The search covers 12 crystals of space group P-42m, with the goal of a maximum zone-centre phonon frequency without LO shift of 628 cm⁻¹ to within 20 cm⁻¹. Candidates are calculated one by one with SevenNet-l3i5 as implemented in SevenNet. Each candidate's mean atomic mass is known beforehand and appears in the following table.

```
candidate,mean atomic mass (u)
ZrHf2TiSe8,94
HfNb3O8,49
ZrHf2TiS8,63
AlGa2AsN4,37
Zr2HfGeSe8,89
ScAlGa2N4,33
Sc3In5N8,51
Li2AuAsTe4,100
ScAl2GaN4,28
AlGaIn2As4,78
YAlGa2N4,39
InAuO,109
```

Earlier results for crystals of space group P-42m show that those with a higher mean atomic mass mostly have a lower maximum zone-centre phonon frequency without LO shift. This guides the choice of candidates.

The calculation for ScAlGa2N4, the first candidate, gives 690 cm⁻¹. The value exceeds the target. The next choice is YAlGa2N4, which has a higher mean atomic mass of 39 u, and the calculation gives 690 cm⁻¹. This is too high, so the next candidate should have a higher mean atomic mass: HfNb3O8, with 49 u. It gives 628 cm⁻¹. This is close enough to the target of 628 cm⁻¹, and the search among the crystals ends here.